The pressure at which CdSe (zinc blende) reaches a target volume per atom

The aim of this experiment is to find the pressure at which CdSe (zinc blende) has a volume per atom of 24.74 Å³, with a tolerance of 0.10 Å³. The runs use PBEsol+D3(BJ) in SIESTA. We can perform runs at 0, 2, 4, 6 and 8 GPa, but at no other settings.

Run 1 is made at 8 GPa. It gives 24.40 Å³. The value so far is too low. Since pressure lowers the volume per atom, the next run moves to 4 GPa, which gives 25.55 Å³. The last two runs, joined by a straight line, point to roughly 6.8 GPa. The closest setting that can be used is 6 GPa, and it yields 24.95 Å³. The target of 24.74 Å³ is bracketed by the neighbouring settings 6 GPa and 8 GPa, but it is reached by neither of them within the tolerance. The smaller deviation belongs to 6 GPa, with 24.95 Å³. Drawing a straight line between the two results, the target would lie at about 6.8 GPa.